Our question is which of 15 films with (100) faces has an ionisation energy equal to 6.103 eV, within a tolerance of 0.100 eV. We answer it by calculating one candidate at a time, with PBEsol in the unnamed code.

Before we begin, it is helpful to see the band gap of each candidate. The values in the table come from earlier calculations.

```
candidate,crystal structure,film,band gap (eV)
AgSbS(100),Pnma,12.3 Å,0.21
ThSeO(100),P4/nmm,4.0 Å,2.76
HfSiO4(100),Pmn2_1,6.0 Å,3.96
Mg2Zn2HgSe5(100),I-4m2,4.1 Å,1.81
CdSO4(100),Pmn2_1,16.3 Å,2.97
Si3Sn(100),C2/m,"13.2 Å, H-capped",0.79
InAg2BS4(100),I-4,8.3 Å,1.12
Mg2CdSeS2(100),Cmc2_1,12.3 Å,2.52
KLaTi2O6(100),I-42m,8.2 Å,2.34
Y2O3(100),–,"11 Å, O at the surface",3.57
Cd3Hg2SeS4(100),I-4m2,6.3 Å,1.03
LuCrO3(100),Pnma,5.5 Å,0.42
Ag2HgSiTe4(100),I-42m,12.6 Å,0.88
ZrO2(100),Pca2_1,10.5 Å,3.55
GaInSb2(100),Pmn2_1,6.7 Å,0.26
```

Within films with (100) faces, earlier results show that the ionisation energy is mostly higher when the band gap is larger. This observation guides the choice that follows.

1. Our starting candidate is Mg2Zn2HgSe5(100), whose ionisation energy is found to be 5.587 eV.
2. The result falls short of the target. Following the rule of thumb, we move to a larger band gap and calculate KLaTi2O6(100), whose band gap is 2.34 eV. The result is 6.140 eV.

With this result we have found the crystal we were looking for, and no further candidates need to be examined.